### Finding the biaxial strain in the (001) plane at which GaB2N3 (Imm2) reaches a set minimum direct gap

Calculations with PBEsol in VASP 6.6.1 determine at which biaxial strain in the (001) plane the minimum direct gap of GaB2N3 (Imm2) reaches 3.109 eV, to within 0.006 eV. Calculations are available only at -1.6, -0.8, 0, +0.8 and +1.6 %.

Starting at −1.6 %, the value is 3.142 eV.

An extreme setting was tried first and returned a value above the target. The search continues on the one side left, with −0.8 %, which gives 3.106 eV.

The value falls within the tolerance, and no further runs are needed.